Using VASP 6.6.1 with r2SCAN, we search for the share of Br replaced by I at which the density of CaBr2 (Pnnm) equals 3.90 g/cm³, allowing 0.03 g/cm³. Runs can be performed at 0, 12.5, 62.5, 75 and 100 %, but not at any intermediate setting.

We start at 0 %, which gives 3.35 g/cm³. Starting from an extreme setting, the first result came out too low. This leaves the settings on one side only, and the next run, with 12.5 %, yields 3.43 g/cm³. By a linear estimate the target lies near 86 %. The nearest setting we can use is 75 %, which gives 3.76 g/cm³. The last step went the right way but not far enough, so we go on to 100 %, which gives 3.88 g/cm³. The target is met at 100 %, with 3.88 g/cm³, after four runs.

Here is the full list of runs, in the same order as they were made.

```
share replaced (%)  density (g/cm³)
0                              3.35
12.5                           3.43
75                             3.76
100                            3.88
```